The question is which of 11 films that contain yttrium has an ionisation energy within 0.10 eV of 4.98 eV. Calculations with PBEsol in VASP are made for one candidate after another. Earlier calculations provide the band gap of the candidates. The following table summarises them.

```
candidate             crystal structure                    film  band gap (eV)
Y2O3(001)                       P-42_1c                   8.8 Å            2.4
Y2SO2(11-20)                      P-3m1                   5.6 Å            2.1
YSc2AlN4(010)                        Cm                   7.9 Å            0.4
LaY2ScO6(010)                         –  8 Å, Sc at the surface            2.8
NaYSO(11-20)                       P3m1                   8.5 Å            2.8
YScO3(11-20)                        R3c                  11.1 Å            3.7
Y2HfGeO7(010)                        Cm                   4.6 Å            3.2
Y6Sc3Al3S4O14(11-20)                  –   8 Å, S at the surface            3.1
YAlN2(11-20)                       P3m1                   3.5 Å            1.8
Y2Ni2BiSb(11-20)                    R3m                   4.5 Å            0.3
YTeF(11-20)                        R-3m                   8.2 Å            1.1
```

For films that contain yttrium, earlier results link band gap and ionisation energy. Those with a larger band gap mostly have a higher ionisation energy. This relation guides the choice. Y6Sc3Al3S4O14(11-20) is calculated first. The result is 7.18 eV. The result is above the target. The next candidate, YTeF(11-20), has a smaller band gap of 1.1 eV and gives 4.66 eV. Line through the last two results: band gap ≈ 1.4 eV. Nearest candidate left is YAlN2(11-20) at 1.8 eV. It gives 3.77 eV. With YAlN2(11-20), the search moved away from the target despite the rule of thumb. The band gap is only part of the picture. Being below the target, this calls for a candidate with a larger band gap. LaY2ScO6(010), at 2.8 eV, gives 4.91 eV. The target was 4.98 eV, and this result lies within the tolerance. This crystal is therefore the one that was sought.